We are given 14 crystals that contain indium and need one with a mean nearest-neighbour distance of 2.08 Å, to within 0.03 Å. Candidates are calculated one by one using SevenNet-l3i5 in SevenNet 0.13.0.

The mean atomic mass of each candidate is already known and listed below.

| candidate | mean atomic mass (u) |
|---|---|
| YScIn2N4 (C2/m) | 52.44 |
| Ga2InAs3 (P6_3mc) | 79.84 |
| Sc3In2As3N8 (Pm) | 43.83 |
| MgAlInO4 (R3m) | 32.87 |
| In4Si2GeSnO14 (Cm) | 42.31 |
| InBi (P4/nmm) | 161.90 |
| Ba3In2O6 (I4/mmm) | 67.06 |
| In5SbAs3P (R3m) | 95.16 |
| GaIn3O6 (R-3) | 51.02 |
| AlIn5Sb2As4 (C222) | 95.36 |
| InNi4Si (P-6m2) | 62.95 |
| ScInSiGeO7 (C2) | 33.86 |
| ScAlInN3 (C2/m) | 38.13 |
| Al2GaInS5O (P1) | 41.48 |

Here we rely on earlier results for crystals that contain indium, in which a higher mean atomic mass mostly goes together with a larger mean nearest-neighbour distance. To start, we take YScIn2N4, which gives 2.32 Å. To bring the result down, the search picks a crystal with a lower mean atomic mass: MgAlInO4 (32.87 u). It gives 1.96 Å. Drawing a straight line through the last two points suggests a mean atomic mass of roughly 39.39 u. We take ScAlInN3, with 38.13 u, and obtain 2.07 Å. This is the crystal we were looking for, so the search ends.